Here we have 13 films with (11-20) faces that contain nitrogen. We want one whose band gap is 2.8 eV, give or take 0.1 eV. The runs use PBE in GPAW, one candidate at a time.

We already have the mean nearest-neighbour distance for all candidates from earlier calculations. They are listed below.

```json
[
  {"candidate": "InAlN2(11-20)", "crystal structure": "P3m1", "film": "5.0 Å", "mean nearest-neighbour distance (Å)": 1.92},
  {"candidate": "Sr2NF(11-20)", "crystal structure": "R-3m", "film": "7.6 Å", "mean nearest-neighbour distance (Å)": 2.45},
  {"candidate": "ZrRuN2(11-20)", "crystal structure": "R-3m", "film": "10.0 Å", "mean nearest-neighbour distance (Å)": 2.13},
  {"candidate": "AlN(11-20)", "crystal structure": "wurtzite", "film": "6.3 Å", "mean nearest-neighbour distance (Å)": 1.83},
  {"candidate": "ZnGeN2(11-20)", "crystal structure": "P3m1", "film": "6.4 Å", "mean nearest-neighbour distance (Å)": 1.87},
  {"candidate": "BN(11-20)", "crystal structure": "wurtzite", "film": "10.2 Å", "mean nearest-neighbour distance (Å)": 1.52},
  {"candidate": "MgGeN2(11-20)", "crystal structure": "P3m1", "film": "9.7 Å", "mean nearest-neighbour distance (Å)": 1.88},
  {"candidate": "TaFeN2(11-20)", "crystal structure": "P-6m2", "film": "4.4 Å", "mean nearest-neighbour distance (Å)": 2.01},
  {"candidate": "YAlN2(11-20)", "crystal structure": "R3m", "film": "5.1 Å", "mean nearest-neighbour distance (Å)": 1.96},
  {"candidate": "Zr2CN(11-20)", "crystal structure": "R-3m", "film": "8.2 Å", "mean nearest-neighbour distance (Å)": 2.21},
  {"candidate": "CaHfPN(11-20)", "crystal structure": "R3m", "film": "3.5 Å", "mean nearest-neighbour distance (Å)": 2.24},
  {"candidate": "HfNbCN(11-20)", "crystal structure": "R3m", "film": "9.6 Å", "mean nearest-neighbour distance (Å)": 2.15},
  {"candidate": "Ca2N(11-20)", "crystal structure": "R-3m", "film": "9.0 Å", "mean nearest-neighbour distance (Å)": 2.29}
]
```

Among films with (11-20) faces that contain nitrogen, a larger mean nearest-neighbour distance mostly goes with a smaller band gap. Earlier results show this. It guides our choice. First we calculate HfNbCN(11-20). Its band gap is 0.0 eV. Too low. We need a smaller mean nearest-neighbour distance, so we take BN(11-20) (1.52 Å). It gives 4.0 eV. Too high. We need a larger mean nearest-neighbour distance, so we take AlN(11-20) (1.83 Å). It gives 2.8 eV. It is within the tolerance, so the search ends with this crystal.